We determine the thickness of a film with (010) faces at which NiPt5Si3 (Amm2) attains a density of states near the Fermi level of 0.465 states/eV per atom to within 0.010 states/eV per atom, using PBE in CP2K 2026.2. The structures used here were obtained from an earlier relaxation with PBEsol. No setting other than 5.6, 11.3, 16.9 and 22.5 Å can be sampled.

We start at 22.5 Å and obtain 0.238 states/eV per atom.

The first run used a setting at one end of the available range and gave a value below the target, so only settings on one side remain. The next run, at 11.3 Å, gives 0.272 states/eV per atom.

The last step went in the right direction but not far enough, so 5.6 Å is next. It gives 0.470 states/eV per atom.

The result is close enough to the target of 0.465 states/eV per atom, so no further runs are needed.

Below, the runs appear in the order in which they were made.

| thickness (Å) | DOS within 0.2 eV of the Fermi level (states/eV per atom) |
|---|---|
| 22.5 | 0.238 |
| 11.3 | 0.272 |
| 5.6 | 0.470 |